A series of PBE calculations with VASP was used to identify the biaxial strain in the (0001) plane at which the minimum direct gap of Na2TaNbO6 (R3) comes to 2.572 eV, within 0.020 eV. Calculations are available only at the following settings: -3, -1.5, 0, +1.5 and +3 %.

An initial calculation at 0 % yields 2.723 eV.

This lies above the target. A second run at +3 %, needed to determine the direction of change, yields 2.573 eV.

The result is within the tolerance, so no further runs were required.